Selecting from crystals of space group Amm2 by density

We search among 13 crystals of space group Amm2 for one with a density of 12.005 g/cm³ within 0.300 g/cm³, computing one candidate after the other with LDA in VASP 6.6.1.

Each candidate comes with a known mean atomic mass, listed below.

```
candidate   mean atomic mass (u)
Si5Ge3                        45
ZrTiGe2                       71
Ni2Ru                         73
HfTiOs2As2                   126
Pd5PtGe3                     105
HfTiGe2                       93
KNa5S6                        29
Mg4TeSe2S                     52
TiWO5                         45
CsPbBr3                      116
ZrHf2SiO8                     50
FePdB2                        46
Al8Co3Ir5                     85
```

We let earlier results guide the choice: for crystals of space group Amm2, the density is mostly higher where the mean atomic mass is higher.

We start with Ni2Ru, which gives 10.788 g/cm³.

The value lies below the target, so the next candidate has a higher mean atomic mass: Al8Co3Ir5 at 85 u, giving 11.315 g/cm³.

Fitting a straight line to the last two results places the target at a mean atomic mass of about 101 u. Pd5PtGe3, at 105 u, is the closest of those left, and its result is 12.044 g/cm³.

With this the target 12.005 g/cm³ is reached, and this crystal is our answer. The search uses three runs.